Screening germanium-doped crystals that contain silicon for their substitution energy

Which of 13 germanium-doped crystals that contain silicon has a substitution energy of 1.0 eV, within 0.1 eV? To find out, the substitution energy is calculated with HSE06 in the unnamed code for one candidate at a time. The following table gives the distance to the site's neighbours for each candidate. All values come from earlier calculations.

| candidate | crystal structure | defect | mean distance to neighbours (Å) |
|---|---|---|---|
| MgSiN2 | Pna2_1 | Ge-doped, cell of 32 atoms | 2.222 |
| Si2CN4 | Aea2 | Ge-doped, cell of 28 atoms | 1.640 |
| Sc2AlSi2 | P4/mbm | Ge-doped, cell of 30 atoms | 2.651 |
| CdCu2SiS4 | Pmn2_1 | Ge-doped, cell of 32 atoms | 2.230 |
| Nb2Si3C5 | P3m1 | Ge-doped, cell of 40 atoms | 2.391 |
| HfNi2Si2 | I4/mmm | Ge-doped, cell of 45 atoms | 2.314 |
| YSi2 | I4_1/amd | Ge-doped, cell of 30 atoms | 2.456 |
| Zr5Si3 | P6_3/mcm | Ge-doped, cell of 48 atoms | 2.938 |
| In2Si2O7 | C2/m | Ge-doped, cell of 33 atoms | 2.113 |
| MoSi2 | I4/mmm | Ge-doped, cell of 27 atoms | 2.632 |
| MgGa2SiN4 | I-42m | Ge-doped, cell of 40 atoms | 1.893 |
| FeSi | CsCl type | Ge-doped, cell of 32 atoms | 2.378 |
| ScSiSe3 | – | Ge-doped, sheet, cell of 40 atoms | 2.351 |

The search is guided by a trend seen in earlier results for germanium-doped crystals that contain silicon, namely that those with a larger distance to the site's neighbours mostly have a lower substitution energy.

1. Our first calculation is for Ge-doped MoSi2, and the result is 0.7 eV.
2. This is too low, so the next candidate should have a smaller distance to the site's neighbours. We take Ge-doped YSi2, with a distance to the site's neighbours of 2.456 Å, and obtain 0.1 eV.
3. With Ge-doped YSi2 the value moves away from the target, which shows that the distance to the site's neighbours is not the only factor. We carry on with the search. To raise the value, the next candidate is Ge-doped ScSiSe3, with a smaller distance to the site's neighbours, namely 2.351 Å. Its result is 0.5 eV.
4. A straight line through the last two results puts the target at a distance to the site's neighbours of about 2.220 Å. Of the candidates left, Ge-doped MgSiN2 comes nearest, at 2.222 Å, and it gives 7.0 eV.
5. If the value changed linearly with the distance to the site's neighbours, the target would lie at about 2.341 Å. Of the candidates still open, Ge-doped HfNi2Si2 (2.314 Å) is the closest, and it gives 0.7 eV.
6. We are below the target, so a crystal with a smaller distance to the site's neighbours comes next. For Ge-doped CdCu2SiS4, with 2.230 Å, the value is 1.0 eV.

This crystal therefore meets the target of 1.0 eV within the tolerance, and the search ends after six runs.